The question is which of 11 crystals that contain titanium has a minimum direct gap of 1.66 eV, within 0.07 eV. The minimum direct gap was calculated for one candidate at a time, with rev-vdW-DF2 in VASP. These values refer to structures relaxed beforehand with r2SCAN. The candidates and their known mean atomic masses are as follows.

```
candidate,structure,mean atomic mass (u)
SrTi2PbO6,I4mm,48.7
TiO2,Pbcn,26.6
Ba3Ti2SnO9,Cmmm,51.4
TiGeO4,P321,30.7
Ti2GaPt2Sb,I-42d,112.9
BaSrTi2O6,I4mm,41.7
TiGeO4,Pmn2_1,30.7
TiCu2HgS4,I-42m,63.0
SrCaTi2O6,I4mm,31.9
Hf3TiO8,Pmmm,59.3
SrMgTi2O6,I4mm,30.4
```

Earlier results for crystals that contain titanium show that those with a higher mean atomic mass mostly have a smaller minimum direct gap, and this is used to guide the choice of candidates.

Starting with Ba3Ti2SnO9, the result is 2.36 eV. That is too high, so the next candidate should have a higher mean atomic mass: TiCu2HgS4, at 63.0 u. It gave 0.43 eV. A linear estimate from the last two points places the target near a mean atomic mass of 55.6 u. The closest remaining candidate is Hf3TiO8, at 59.3 u, which yielded 1.62 eV. The result agrees with 1.66 eV, which identifies this crystal as the one sought.